### Finding the thickness of a film with (010) faces that gives TaNb (Cmmm) a chosen mean nearest-neighbour distance

For TaNb (Cmmm), we searched for the thickness of a film with (010) faces at which the mean nearest-neighbour distance equals 2.77 Å to within 0.01 Å, using PET-MAD-S 1.6 as implemented in UPET. The setting can take only the values 4.6, 9.3, 13.9 and 18.5 Å, and no other values were available for the calculations.

The search begins at 13.9 Å, with a result of 2.80 Å.

The value is above the target. Since one run alone cannot tell us which way to go, we tried 4.6 Å next and obtained 2.71 Å.

The results at 4.6 Å and 13.9 Å bracket the target. A run at 9.3 Å, in between, yields 2.77 Å.

This is within the tolerance of the target, and the search ends here.

Each run mentioned in the text appears in the table below, arranged in the order of calculation.

| thickness (Å) | mean nearest-neighbour distance (Å) |
|---|---|
| 13.9 | 2.80 |
| 4.6 | 2.71 |
| 9.3 | 2.77 |